At which share of Ga replaced by Al does the density of GaAs (zinc blende) come to 3.97 g/cm³, within 0.07 g/cm³? This is determined by calculations with PW91 in VASP. No settings other than 0, 25, 50, 75 and 100 % can be run.

Starting at 0 %, the result is 5.07 g/cm³. Setting 25 % was chosen next. The first run, at the end of the available range, had given a value above the target, which leaves only settings on one side. The run with 25 % gives 4.70 g/cm³. The last two runs, joined by a straight line, point to roughly 74 %. Run at 75 %: 3.97 g/cm³. That meets the target of 3.97 g/cm³ within the set tolerance, so no further runs are needed.